It was to be found which of 12 crystals that contain tellurium reaches a Debye temperature of 603.0 K, within 4.0 K. For this, the candidates were calculated one at a time with PET-OMAD-S, using UPET. The following table lists the mean atomic mass of each candidate, as already known:

```
candidate     structure  mean atomic mass (u)
TlBiTe2            R-3m                 167.1
PdTe        zinc blende                 117.0
PdTe          NiAs type                 117.0
Mg4TeSe3          P-43m                  57.7
Zn4Te3S           P-43m                  84.5
Cd8Te6SeS         F-43m                 111.0
BiSb3Te4S2           Cm                 114.9
TeSe5                C2                  87.1
AgSbTeSe            R3m                 109.1
ScRh6Te2C2           Pm                  85.6
ZnGaInTe4           I-4                 108.6
W2TeO9            P-3m1                  53.3
```

Earlier results for crystals that contain tellurium show that those with a higher mean atomic mass mostly have a lower Debye temperature, and this was used to guide the choice of candidates.

First, TlBiTe2 was calculated, with a result of 149.7 K.

Too low, so the search moved to a lower mean atomic mass, choosing Mg4TeSe3 at 57.7 u. It gave 197.3 K.

To bring the result up, W2TeO9 was taken next, as its mean atomic mass of 53.3 u is lower. It gave 601.8 K.

This crystal is therefore the one that was looked for, and the search was ended there.